# Selecting from crystals of space group Pmm2 by maximum zone-centre phonon frequency without LO shift

The question is which of 12 crystals of space group Pmm2 comes within 10.0 cm⁻¹ of a maximum zone-centre phonon frequency without LO shift of 614.5 cm⁻¹. Calculations with PET-OMat-S in UPET check one candidate at a time.

For every candidate, the mean atomic mass is known in advance:

```
candidate    mean atomic mass (u)
MnFe2Co3Ni6                 57.97
TaNbIrRu5                  121.43
YAlIn2N4                    50.19
HgPbTeSe                   153.59
Si5Pb3                      95.25
Fe2Ni5Pt                    75.03
MnCo2Ni                     57.87
Ti2V3Mo3                    67.05
Ta3Mo5Si8                   77.95
Fe2Ni4PdPt                  81.00
MnFe2Pd7Pt2                108.48
Y2Zn4CoPb4                 120.64
```

For crystals of space group Pmm2, earlier results link a higher mean atomic mass to a lower maximum zone-centre phonon frequency without LO shift in most cases. The search uses this to pick candidates.

For MnCo2Ni, the first candidate, the calculation gives 264.9 cm⁻¹. The result stays under the target. The next candidate, YAlIn2N4, has a lower mean atomic mass (50.19 u) and gives 611.5 cm⁻¹. This crystal meets the target of 614.5 cm⁻¹. The search ends after two runs.